Problem: at which biaxial strain in the (001) plane does the mean nearest-neighbour distance of NaYBi (I4/mmm) reach 3.1544 Å, within 0.0030 Å? We answer this with calculations using PBE in VASP 6.6.1. Runs are possible only at the settings -4.5, -3, -1.5 and 0 %.

At 0 %, the calculation gives 3.1605 Å. Physics helps here: stretching a crystal usually moves its atoms apart. The current value is too high. So we move to -1.5 %. Its result is 3.1533 Å. This lies within the tolerance, so we are done.